Among 13 films that contain gallium, we look for one with an electron affinity of 4.23 eV, within 0.04 eV, calculating the electron affinity with PBEsol in VASP for one candidate at a time. The following table collects the band gap for each candidate, as obtained in earlier calculations.

| candidate | crystal structure | film | band gap (eV) |
|---|---|---|---|
| AlGaPN(11-20) | P3m1 | 5.3 Å | 1.0 |
| Ga2PN(11-20) | R3m | 3.5 Å | 2.4 |
| Al2GaAs2P(11-20) | P3m1 | 7.9 Å | 1.1 |
| Ga3InC3(11-20) | P-6m2 | 3.4 Å | 0.4 |
| ZnGa2S4(101) | – | 9 Å, S at the surface | 2.1 |
| GaAlP2(11-20) | R3m | 11.6 Å | 1.1 |
| GaAs(11-20) | wurtzite | 8.0 Å | 1.3 |
| Al2GaP2N(010) | – | 12 Å, N at the surface | 0.8 |
| Al5Ga2N7(110) | – | 11 Å, Ga at the surface | 2.4 |
| AlGa2Sb2P(11-20) | P3m1 | 8.4 Å | 0.7 |
| GaInCu2O4(10-10) | P-3m1 | 10.9 Å | 0.4 |
| GaInS3(010) | Cc | 6.7 Å | 1.7 |
| GaAgSeS(010) | Cc | 4.1 Å | 2.3 |

We are guided by earlier results for films that contain gallium, in which a larger band gap mostly came with a smaller electron affinity.

Calculating GaInS3(010) first, we find an electron affinity of 4.75 eV.

To bring the result down, we pick a crystal with a larger band gap, namely Ga2PN(11-20) (2.4 eV), and obtain 3.34 eV.

Drawing a straight line through the last two points, we expect the target at a band gap of roughly 2.0 eV. ZnGa2S4(101), at 2.1 eV, is the nearest of those remaining and gives 4.19 eV.

The result falls within the tolerance, so this is the crystal the search was after.